Question: which of 15 crystals that contain indium has a mean nearest-neighbour distance of 2.95 Å, within 0.02 Å? The mean nearest-neighbour distance is calculated with PBE+D3(BJ) in CP2K, one candidate at a time.

The table gives the mean atomic mass, known for all candidates.

| candidate | mean atomic mass (u) |
|---|---|
| InAs (P4/nmm) | 94.87 |
| In4SbAs2P (I-4) | 95.23 |
| Al2InBP4 (P3m1) | 37.94 |
| GaInTe2 (R3m) | 109.94 |
| InBBiAs (R3m) | 102.38 |
| AlIn2P3 (P3m1) | 58.26 |
| Ga2In4SbAs5 (C2) | 91.26 |
| GaInSeS (P-6m2) | 73.89 |
| InBPN (R3m) | 42.65 |
| Al2Ga2InSb5 (Imm2) | 91.70 |
| Na2In2SeO3 (Imm2) | 50.32 |
| LaInTe3 (P3m1) | 127.31 |
| InN (WC type) | 64.41 |
| GaInSbN (P3m1) | 80.08 |
| AlGaIn2Sb4 (P3m1) | 101.67 |

In crystals that contain indium, the mean nearest-neighbour distance is mostly larger where the mean atomic mass is higher. Earlier results show this, and we use it to choose.

1. Start with InBBiAs. Result: 2.30 Å.
2. The value falls short. The choice moves to a higher mean atomic mass: LaInTe3, at 127.31 u. It gives 2.95 Å.

That is close enough to 2.95 Å. This crystal is the answer.